Our goal is a lattice parameter b of 3.30 Å for MgCdSn2O4 (Pm), within 0.02 Å, and the setting we can change is the pressure. We find it by running MACE-MPA-0+D3(BJ) calculations in MACE. We cannot choose any setting we like here. The only ones we can run are 0, 4, 8 and 12 GPa.

We begin at 0 GPa. This first run gives 3.55 Å. The value so far is too high. We know that pressure usually shortens the lattice parameters, so the next setting should lie on the side this points to. We try 4 GPa, which gives 3.41 Å. A straight line through the last two runs reaches the target at about 7.1 GPa. The nearest setting available is 8 GPa, and it gives 3.31 Å. This is close enough to the target of 3.30 Å, so the search ends after three runs.